Calculations with r2SCAN in VASP 6.6.1 are used to identify, among 14 crystals that contain iridium, a crystal with a density of states near the Fermi level of 0.343 states/eV per atom, within 0.020 states/eV per atom. Candidates are taken one at a time. These calculations used structures relaxed in advance with LDA.

For each candidate, the mean atomic mass is known in advance. The values are:

\begin{tabular}{lrr}
\hline
candidate & structure & mean atomic mass (u) \\
\hline
ZrInIr4 & F-43m & 162 \\
Al3Ga3Au2Ir2 & Pm & 107 \\
Ga3Au2Ir2Si3 & Pm & 107 \\
PdIr3Si3Ge & Pm & 105 \\
ZrGaIr4 & F-43m & 155 \\
NiPt2IrSi4 & Pm & 94 \\
IrSi & Pnma & 110 \\
Ga3Au2Ir2Sn3 & Pm & 134 \\
ZrHgIr4 & F-43m & 177 \\
PdIrRuSi6 & P3m1 & 63 \\
AlIr & R-3m & 110 \\
TaCuIr3W & R3m & 167 \\
Ba2IrO4 & I4/mmm & 76 \\
ZrZnIr4 & F-43m & 154 \\
\hline
\end{tabular}

For crystals that contain iridium, a higher mean atomic mass has in earlier results usually been accompanied by a higher density of states near the Fermi level. The next candidate was selected accordingly. The first calculation, for TaCuIr3W, yields a density of states near the Fermi level of 0.808 states/eV per atom. The result lies above the target, so PdIr3Si3Ge, whose mean atomic mass is lower at 105 u, is calculated next. It yields 0.222 states/eV per atom. The value falls short of the target. The next candidate therefore has a higher mean atomic mass: IrSi, at 110 u, which gives 0.341 states/eV per atom. Its value lies within the tolerance, and it is thus the crystal sought.